Task: determine the pressure for which the lattice parameter a of LaLuAl2O6 (P4/mmm) equals 3.664 Å to within 0.003 Å, using r2SCAN calculations in VASP. We may carry out runs at 0, 3, 6 and 12 GPa and at no intermediate or additional settings.

At 0 GPa the result is 3.722 Å. At present the value is too high. It is known that pressure usually shortens the lattice parameters, so the search moves to 3 GPa. This gives 3.706 Å. A straight line through the two latest results meets the target near 10.9 GPa, so the next run is at 12 GPa: 3.662 Å. This is within the tolerance of the target, so the search ends here.

The runs described above are collected in the following table, in the order they were performed.

| pressure (GPa) | a (Å) |
|---|---|
| 0 | 3.722 |
| 3 | 3.706 |
| 12 | 3.662 |